For MgC2 (rutile), the mean nearest-neighbour distance depends on the biaxial strain in the (110) plane. The aim is to find the setting that gives 1.551 Å within a tolerance of 0.001 Å, and PBEsol calculations in the unnamed code are used for this. Only a limited set of settings is available for the calculations, namely -0.8, 0, +0.8 and +1.6 %.

A starting value of 1.548 Å is obtained at -0.8 %. The next setting is fixed by the observation that stretching a crystal usually moves its atoms apart. As the present value is too low, the run is made at 0 %. It gives 1.551 Å. The result agrees with the target within the tolerance, so the search is stopped after two runs.